Ga3In2SbAs4 (Cm): reaching a set density by adjusting share of Ga replaced by Al

The question for Ga3In2SbAs4 (Cm) is at which share of Ga replaced by Al its density reaches 4.74 g/cm³, within 0.05 g/cm³. I am answering it with r2SCAN calculations in VASP. I have set up calculations at 0, 33.3, 66.7 and 100 % only. Settings between these values are not possible.

My first calculation was at 0 %. The result is 5.47 g/cm³. Since the first value, taken at one end of the available settings, was too high, the remaining candidates all lie on a single side. Next comes 33.3 %, and it gives 5.19 g/cm³. A straight line through the last two runs reaches the target at about 87 %. The nearest available setting is 100 %, which gives 4.64 g/cm³. Between 33.3 % and 100 % the value must pass the target, so I calculated at 66.7 % next and got 4.91 g/cm³. The results for 66.7 % and 100 %, two neighbouring settings, bracket the target of 4.74 g/cm³, but both are outside the tolerance, so the search ends without a match. My closest result is 4.64 g/cm³, for 100 %. A straight line between the two results meets the target at about 88 %.

The runs described in this report are summarised below in the order they were made.

```
share replaced (%)  density (g/cm³)
0                              5.47
33.3                           5.19
100                            4.64
66.7                           4.91
```